A crystal with a band gap of 2.8 eV, within 0.1 eV, is sought among 10 crystals of two elements. One candidate at a time is calculated with LDA in Elk. Before these calculations, the structures were relaxed with r2SCAN+D3(BJ).

The candidates and their known mean atomic masses are listed below.

| candidate | structure | mean atomic mass (u) |
|---|---|---|
| SnS2 | R-3m | 60.94 |
| MoSe2 | P6_3/mmc | 84.63 |
| NbSe2 | P6_3/mmc | 83.62 |
| SnTe2 | R-3m | 124.64 |
| SnTe2 | P6_3mc | 124.64 |
| BeSe | P-3m1 | 43.99 |
| CdSe | NiAs type | 95.69 |
| TaS2 | R3m | 81.69 |
| BeS | P-3m1 | 20.54 |
| BeTe | P-3m1 | 68.31 |

Earlier results are available for crystals of two elements. They show that the band gap mostly falls as the mean atomic mass rises, so a higher mean atomic mass points to a smaller band gap. This guides the selection. The search starts with SnTe2 (R-3m), which gives 0.0 eV. The value lies below the target. The next choice is BeSe, with a lower mean atomic mass of 43.99 u. It gives 2.8 eV. This crystal meets the target within the tolerance. The search is complete.